We look for the share of Nb replaced by Ta at which the mean nearest-neighbour distance of NbGaO4 (I-4m2) reaches 1.9866 Å, within 0.0005 Å, using MACE-MPA-0 in MACE. Runs can only be done at 0, 25, 50, 75 and 100 %.

At 50 %, the first result is 1.9892 Å.

That is too high, and one run does not show which way to go, so a second run follows at 25 %. It gives 1.9930 Å.

The linear estimate from the last two runs is about 67 %. At 75 %, the nearest setting available, the result is 1.9879 Å.

Not far enough yet. The next run, at 100 %, yields 1.9865 Å.

Since this falls within the tolerance, no further run is needed.

An interpolation between runs gives about 98.2 % for exactly 1.9866 Å.